Finding a suitable formation energy among crystals that contain titanium

The question addressed here is which of 15 crystals that contain titanium reaches a formation energy of -0.9117 eV/atom, allowing a deviation of 0.1000 eV/atom. Candidates were calculated singly with PBE in Quantum ESPRESSO 7.5. Values of the mean nearest-neighbour distance from earlier calculations are available for all candidates and are shown in the table.

| candidate | mean nearest-neighbour distance (Å) |
|---|---|
| Mg2HfTiO6 (P4mm) | 1.930 |
| TiMoN2 (P-6) | 2.013 |
| Ti2V2WC5 (R3m) | 2.125 |
| TiO2 (I4_1/amd) | 1.947 |
| LiLaTi2O6 (P4/mmm) | 2.089 |
| TiAl10W (P312) | 2.776 |
| Ti2Nb2CN (Pm) | 2.121 |
| KLaTi2O6 (Amm2) | 2.068 |
| Ti2Ga (P6_3/mmc) | 2.654 |
| CaTiO3 (cubic perovskite) | 2.102 |
| HfTiAlCuO6 (R3) | 1.934 |
| HfTiZn2O6 (C2/m) | 1.959 |
| TiVSi4 (F222) | 2.502 |
| ZrTiSi2O8 (I-4m2) | 1.712 |
| TiHClO (Pmm2) | 1.677 |

Within crystals that contain titanium, the mean nearest-neighbour distance and the formation energy have mostly risen together in earlier results, those with a larger mean nearest-neighbour distance having a higher formation energy. The next candidate is chosen accordingly. The value obtained for Ti2Ga, the starting candidate, is -0.4023 eV/atom. The next candidate is TiVSi4, selected for its smaller mean nearest-neighbour distance of 2.502 Å, since the previous value was too high. Its result is -0.5064 eV/atom. The last two results define a straight line. It reaches the target at a mean nearest-neighbour distance of about 1.910 Å. Among those left, Mg2HfTiO6 is closest, at 1.930 Å, and gives -2.8036 eV/atom. The value lies below the target. Ti2V2WC5, whose mean nearest-neighbour distance is larger at 2.125 Å, is therefore calculated next and gives -0.5508 eV/atom. Linear estimate from the last two results: a mean nearest-neighbour distance of about 2.094 Å. The closest remaining candidate is LiLaTi2O6, at 2.089 Å. It gives -2.9910 eV/atom. To raise the result, a candidate with a larger mean nearest-neighbour distance is needed. Ti2Nb2CN, at 2.121 Å, gives -0.8853 eV/atom. This crystal meets the target within the tolerance and is the one sought.